**Mean nearest-neighbour distance of MoTe4Br (P-1) as a function of pressure**

For MoTe4Br (P-1), the pressure is sought that gives a mean nearest-neighbour distance of 2.7621 Å to within 0.0010 Å. Each setting is evaluated with r2SCAN+rVV10 in VASP. Because the runs were restricted to 0, 1, 2 and 4 GPa, intermediate settings are not considered here.

For the first run, at 4 GPa, the value obtained is 2.7422 Å.
Given that pressure usually brings the atoms closer together, and that the present value is too low, the setting 2 GPa follows. Its result is 2.7513 Å.
A linear estimate based on the last two results gives about -0.4 GPa. At 0 GPa, the nearest available setting, the value is 2.7618 Å.
This lies within the tolerance, and the search ends.

In order of execution, the runs are summarized in the table below.

```
pressure (GPa)  mean nearest-neighbour distance (Å)
4                                            2.7422
2                                            2.7513
0                                            2.7618
```